This entry seeks the share of Ge replaced by Si at which Ge (diamond) has a volume per atom of 23.0 Å³. A deviation of 0.2 Å³ is accepted. The runs use MACE-MPA-0 in MACE. Each run must use one of the settings 0, 25, 50, 75 and 100 %.

Starting at 100 % gives a value of 20.4 Å³. The opening run used the extreme setting at one end. Its value lay below the target. The remaining candidates all lie on one side of it. Of these, 75 % comes next. It yields 21.1 Å³. A straight line through the last two runs reaches the target at about 7 %. The nearest available setting is 0 %. It gives 23.4 Å³. Between 0 % and 75 % the value passes the target. The setting 50 % is tried next. It yields 21.7 Å³. The runs at 0 % and 50 % lie on either side of the target. A run at 25 %, in between, gives 22.4 Å³. The settings 0 % and 25 % are neighbours among those available. The target of 23.0 Å³ lies between their results. Neither result is within the tolerance. The closer of the two is 0 %, with 23.4 Å³. A straight line between the two results reaches the target at about 10 %.

Every run is listed in the table that follows. The rows keep the order in which the runs were made.

```
share replaced (%)  volume per atom (Å³)
100                                 20.4
75                                  21.1
0                                   23.4
50                                  21.7
25                                  22.4
```